A search among crystals of space group P3m1 that contain carbon for a given band gap

To find a crystal among 13 crystals of space group P3m1 that contain carbon whose band gap equals 2.04 eV within 0.08 eV, we calculated the band gap candidate by candidate using HSE06 in VASP. The crystal structures used in these calculations had been relaxed beforehand with PBEsol.

The table below gives the known mean atomic mass for every candidate.

<table>
<tr><th>candidate</th><th>mean atomic mass (u)</th></tr>
<tr><td>ZnGeCS</td><td>45.52</td></tr>
<tr><td>BaGeCO</td><td>59.49</td></tr>
<tr><td>ZrSi5C6</td><td>25.31</td></tr>
<tr><td>Si3PbC4</td><td>42.44</td></tr>
<tr><td>TiSi5C6</td><td>21.70</td></tr>
<tr><td>SiC7</td><td>14.02</td></tr>
<tr><td>Al2CS</td><td>24.51</td></tr>
<tr><td>Si5GeC6</td><td>23.76</td></tr>
<tr><td>TiSi2C3</td><td>23.34</td></tr>
<tr><td>Ti2Si3C5</td><td>24.00</td></tr>
<tr><td>Ta4WCN4</td><td>97.57</td></tr>
<tr><td>SiSnC</td><td>52.94</td></tr>
<tr><td>SnPbC2</td><td>87.48</td></tr>
</table>

Earlier results for crystals of space group P3m1 that contain carbon show that those with a higher mean atomic mass mostly have a smaller band gap, and this trend guided the choice among the candidates.

The initial calculation, for Si5GeC6, gives 2.60 eV. The value exceeds the target, and we therefore selected Si3PbC4, whose mean atomic mass of 42.44 u is higher. Its calculation gives 1.25 eV. A straight line through the last two results puts the target at a mean atomic mass of about 31.51 u. Of the candidates left, ZrSi5C6 comes nearest, with 25.31 u. It gives 1.30 eV. As the value lies below the target, the search continued with Ti2Si3C5, which has a lower mean atomic mass of 24.00 u and gives 1.99 eV. The crystal thus meets the target of 2.04 eV within the tolerance and is the one the search was aimed at.